Goal: find the strain along [0001] under uniaxial stress at which CsCdBr3 (P6_3/mmc) has a volume per atom of 33.591 Å³ (±0.020 Å³). All runs used PBEsol in VASP. Runs are only available at -0.5, 0, +0.5 and +1 %.

First run at 0 %, result 33.705 Å³. Since stretching a crystal usually gives it more volume and the value so far is too high, -0.5 % is the next setting to try. It gives 33.593 Å³. So the answer is -0.5 %, giving 33.593 Å³ for a target of 33.591 Å³, found in two runs.